### Tuning the density of TaNb3C2N2 (C2/m) by biaxial strain in the (100) plane

Using GPAW 26.7.0 and PBE, a series of runs was performed on TaNb3C2N2 (C2/m) to locate the biaxial strain in the (100) plane at which its density equals 9.327 g/cm³ within 0.020 g/cm³. The available settings are limited to 0, +1.5, +3 and +4.5 %.

At 0 %, the initial calculation yields 9.641 g/cm³. So far the value is too high. It is known that stretching a crystal usually lowers its density. The search therefore continues with +1.5 %, and the result is 9.476 g/cm³. The last two runs, joined by a straight line, point to approximately +2.9 %. At +3 %, the closest available setting, the value is 9.313 g/cm³. This agrees with the target of 9.327 g/cm³ within the tolerance, and the search ends after three runs.